One candidate at a time, PET-OMat-S calculations in UPET give the maximum zone-centre phonon frequency without LO shift of 11 crystals of space group Cm, until one reaches 374 cm⁻¹ within 10 cm⁻¹. The table below gives the known mean atomic mass for every candidate.

| candidate | mean atomic mass (u) |
|---|---|
| CrAlB3 | 22.28 |
| GaIn2AsP2 | 72.71 |
| Al3NiRu3 | 63.26 |
| GePb2C | 124.76 |
| SiGe3Sn2 | 80.57 |
| Ti2Nb3CrN6 | 42.54 |
| Si3Ge3Sn2 | 67.45 |
| Si6SnC | 37.40 |
| Ni5Pt3Si8 | 68.96 |
| Si3Sn2Pb3 | 117.91 |
| AlGa2As2N | 55.05 |

The choice of candidate follows a trend from earlier results for crystals of space group Cm: where the mean atomic mass is higher, the maximum zone-centre phonon frequency without LO shift is mostly lower. First calculated is SiGe3Sn2. Its maximum zone-centre phonon frequency without LO shift comes out as 357 cm⁻¹. Too low. The next candidate, GaIn2AsP2, has a lower mean atomic mass of 72.71 u and gives 326 cm⁻¹. Contrary to the rule of thumb, GaIn2AsP2 lies further from the target, which shows that mean atomic mass alone does not decide. The search goes on. To raise the result, the search moves to a lower mean atomic mass, choosing Al3NiRu3 (63.26 u). Its result is 380 cm⁻¹. This crystal is the one that was looked for, and the search ends after three runs.